Density of Se2C (rutile) and the pressure required for a given value

Which pressure gives Se2C (rutile) a density of 4.34 g/cm³, to a tolerance of 0.06 g/cm³? Runs with r2SCAN+rVV10 in the unnamed plane-wave code settle the question. Only the settings 0, 1.5, 3, 4.5 and 6 GPa may be used for the runs.

A first run at 0 GPa gives 3.14 g/cm³. Given that pressure raises the density, a value that is too low points towards 3 GPa. The run at that setting gives 3.95 g/cm³. A linear estimate from the last two results places the target near 4.4 GPa. The closest setting that can be used is 4.5 GPa, which yields 4.18 g/cm³. Linear estimation from the last two runs suggests 5.5 GPa. Taking the nearest available setting, 6 GPa, one obtains 4.37 g/cm³. That result lies within the tolerance, and the search is complete.